Choice of a crystal among crystals that contain gallium by minimum direct gap

A minimum direct gap of 1.9 eV, within 0.1 eV, is the target for a search among 13 crystals that contain gallium. The calculations use LDA in Quantum ESPRESSO 7.5, one candidate after another.

The volume per atom of each candidate is known from earlier calculations and is listed below.

| candidate | volume per atom (Å³) |
|---|---|
| LiGaO2 (Pna2_1) | 10.3 |
| Li5GaTeN2 (P4/mmm) | 14.7 |
| GaHO2 (Pmn2_1) | 7.6 |
| Ga3InAs2P2 (Amm2) | 22.1 |
| La2GaBO6 (Fm-3m) | 10.0 |
| GaN (zinc blende) | 11.1 |
| GaInN2 (Pmn2_1) | 12.9 |
| NaGaSe2 (I4/mcm) | 21.4 |
| Ga2AsP (P-4m2) | 20.8 |
| ScAlGaN3 (Imm2) | 9.5 |
| YGa2InN4 (P-42m) | 13.5 |
| GaInN2 (P-4m2) | 12.9 |
| Ga2CdSe4 (I-4) | 24.2 |

The search is guided by a trend seen in earlier results for crystals that contain gallium: where the volume per atom is larger, the minimum direct gap is mostly smaller.

First comes GaHO2. Its minimum direct gap is 3.8 eV. This is too high, so the next candidate has a larger volume per atom: Li5GaTeN2, at 14.7 Å³. It gives 0.5 eV. By a linear estimate, the target lies at a volume per atom of about 11.7 Å³. The next candidate is GaN, nearest at 11.1 Å³, with a result of 1.9 eV. Its result meets the target of 1.9 eV within the tolerance, and the search among the crystals ends.